The task is to find which of 12 crystals that contain magnesium reaches a minimum direct gap of 2.261 eV ±0.100 eV. Candidates are run one by one with BLYP in VASP. Here are the candidates with their mean nearest-neighbour distance, taken from earlier calculations:

| candidate | mean nearest-neighbour distance (Å) |
|---|---|
| Mg3BeTe4 (P-43m) | 2.6634 |
| Mg2C3 (C2/m) | 1.6947 |
| Mg4TeSe2S (Cm) | 2.5882 |
| MgCN2 (R-3m) | 1.4830 |
| MgO (R-3m) | 2.1343 |
| MgO (rock salt) | 2.1341 |
| MgScS2I (I-4m2) | 2.6058 |
| MgSiP2 (I-42d) | 2.3679 |
| MgO (zinc blende) | 2.0044 |
| Mg4CdS5 (R3m) | 2.4962 |
| MgZrN2 (P3m1) | 2.1098 |
| MgO (CsCl type) | 2.3105 |

Among crystals that contain magnesium, those with a larger mean nearest-neighbour distance have mostly had a smaller minimum direct gap in earlier results. That guides which candidate to try.

First up: MgScS2I, giving 2.014 eV. Fell short. Next, Mg4CdS5, whose mean nearest-neighbour distance is smaller at 2.4962 Å, gives 2.196 eV. It matches 2.261 eV, which ends the search after two runs.